We want to find the pressure that brings the volume per atom of TaMo5N6 (C2/m) to 9.893 Å³, give or take 0.008 Å³, using PBEsol in VASP 6.6.1. Runs can be done at 0, 2, 4 and 6 GPa, but not at any setting in between or beyond.

A first calculation at 4 GPa yields 9.839 Å³. So far the value is too low. Since pressure lowers the volume per atom, the next setting to try is 0 GPa, which gives 9.943 Å³. A linear estimate from the last two runs points to about 1.9 GPa. We use 2 GPa, the nearest setting we can run, and obtain 9.891 Å³. This lies within the tolerance, and we stop here after three runs.